The search concerns Ti6Ga16Ni7 (Fm-3m) and asks which pressure brings its change in volume per atom to −1.1 %, within 0.2 %. The answer is obtained from PET-OMat-S calculations in UPET. Calculations are available only at 1.5, 3, 4.5 and 6 GPa.

The first run, at 6 GPa, gives −4.3 %. A value that is too low at the very edge of the range leaves only one direction open. Accordingly, 4.5 GPa is tried next, with a result of −3.3 %. A linear estimate from the last two runs places the target at about 1.2 GPa. The run is made at 1.5 GPa, the nearest available setting, and gives −1.2 %. This satisfies the tolerance. The search therefore ends, having required three runs in total.